Matching a wanted density among crystals of space group P-6m2 that contain silver

Among 14 crystals of space group P-6m2 that contain silver, we search for one with a density of 8.548 g/cm³, within 0.200 g/cm³, calculating each candidate in turn with PBE in VASP 6.6.1. The mean atomic mass of every candidate is already known, as the table below lists.

```
candidate   mean atomic mass (u)
In3Cd2Ag3                    112
Ni3AgBi                       99
In2Ni2AgAu                   109
CdAg                         110
Ag2BiSb                      137
AlGaAg2O4                     47
In2AgAuSn2                   129
LaAgAu                       148
YAgO2                         57
AgSi3                         48
Al3Cu3Ag2                     61
In2NiCu2Ag                    87
GaAg2Sn                      101
Co2AgPd                       83
```

Earlier data on crystals of space group P-6m2 that contain silver suggest that the mean atomic mass and the density rise together: a higher mean atomic mass mostly comes with a higher density. The choice of candidates follows this.

LaAgAu goes first, with a density of 9.890 g/cm³. To bring the value down, we try In2AgAuSn2, with a mean atomic mass of 129 u, which is lower. It returns 8.865 g/cm³. Drawing a straight line through the latest two points, we expect the target at a mean atomic mass of about 123 u. In3Cd2Ag3, with 112 u, is the nearest choice and returns 8.474 g/cm³. This crystal fits the target, and the search finishes after three runs.